Task: find the biaxial strain in the (010) plane at which the mean nearest-neighbour distance of NbSb2 (C2/m) reaches 2.847 Å, within 0.002 Å. Calculations with r2SCAN in VASP 6.6.1 answer this. Calculations can be set up at -1.6, -0.8, 0, +0.8 and +1.6 % and at no other settings.

Run 1 is at 0 %: 2.864 Å.

The current value is too high, and stretching a crystal usually moves its atoms apart. The search therefore moves to -1.6 %. The result there is 2.843 Å.

The target lies between the results at -1.6 % and 0 %. The next run, at -0.8 %, gives 2.853 Å.

Look at -1.6 % and -0.8 %. No other setting lies between them. The target of 2.847 Å falls between their results. But both results miss the tolerance. So the search ends with -1.6 % as the closest, at 2.843 Å. Drawing a straight line between the two results gives about -1.28 %.

The table gives every run from the preceding steps, ordered as they were performed.

```
strain (%),mean nearest-neighbour distance (Å)
0,2.864
-1.6,2.843
-0.8,2.853
```